# Searching among crystals of space group Pmmm that contain bromine for a given band gap

Using r2SCAN in GPAW 26.7.0, we calculate the band gap of 8 crystals of space group Pmmm that contain bromine one at a time until one reaches 2.658 eV, within 0.100 eV. The calculations use crystal structures that had already been relaxed with another method, PBEsol.

The following list gives the known mean atomic mass for all candidates.

```
candidate,mean atomic mass (u)
MgAgHBr2,59
Cs2GeSnI4Br2,112
RbMgHBr2,54
CsSnI2Br,117
Cs2GeSnBr3Cl3,80
CsGeI2Br,108
KMgHBr2,45
CsPbI2Br,135
```

Since earlier results for crystals of space group Pmmm that contain bromine show that a higher mean atomic mass mostly comes with a smaller band gap, we choose the next candidate with this in mind.

1. KMgHBr2 is calculated first, and its band gap is 4.813 eV.
2. That is too high, so the next candidate should have a higher mean atomic mass: Cs2GeSnBr3Cl3, with 80 u, which gives 0.145 eV.
3. Drawing a straight line through the last two results, we expect the target near a mean atomic mass of 61 u. The closest remaining candidate is MgAgHBr2 (59 u), which yields 2.663 eV.

This crystal satisfies the target of 2.658 eV, which ends the search.